## Crystals that contain niobium: screening by density of states near the Fermi level

This entry searches 10 crystals that contain niobium for a density of states near the Fermi level of 0.44 states/eV per atom within 0.01 states/eV per atom. Each candidate is calculated in turn with LDA in Quantum ESPRESSO. The table lists the mean nearest-neighbour distance of every candidate, taken from earlier calculations.

| candidate | mean nearest-neighbour distance (Å) |
|---|---|
| Nb2W2Mo (I4/mmm) | 2.722 |
| TaNbSi (P3m1) | 2.522 |
| TiNbV2N4 (P3m1) | 1.970 |
| Nb2Cr2CN (P4mm) | 2.027 |
| Nb2W3C2N3 (Pm) | 2.172 |
| NbN (wurtzite) | 1.962 |
| Nb2S5 (I4/mmm) | 2.300 |
| NbAu3 (P4/mmm) | 2.842 |
| Sr2NbMoO6 (P4/mmm) | 2.126 |
| NbS2 (R3m) | 2.446 |

In earlier results for crystals that contain niobium, those whose mean nearest-neighbour distance is larger mostly have a higher density of states near the Fermi level. The selection follows this rule, restricted to crystals that contain niobium. A first calculation for NbN yields 0.29 states/eV per atom. The result falls short of the target. Next is Nb2W3C2N3, whose mean nearest-neighbour distance is larger at 2.172 Å, and it gives 0.18 states/eV per atom. The result for Nb2W3C2N3 moved away from the target, against the rule of thumb, so the mean nearest-neighbour distance is not all that counts. The search continues. The next candidate, TaNbSi, has a larger mean nearest-neighbour distance of 2.522 Å and gives 0.48 states/eV per atom. A linear estimate through the last two points gives a mean nearest-neighbour distance of about 2.475 Å, so NbS2, at 2.446 Å, is next. It yields 0.84 states/eV per atom. NbS2 does not follow the rule of thumb, and the mean nearest-neighbour distance evidently is not all that matters. The search goes on. The next candidate, Nb2S5, has a smaller mean nearest-neighbour distance of 2.300 Å and gives 0.44 states/eV per atom. This matches the target of 0.44 states/eV per atom within the tolerance, so the crystal is the one looked for.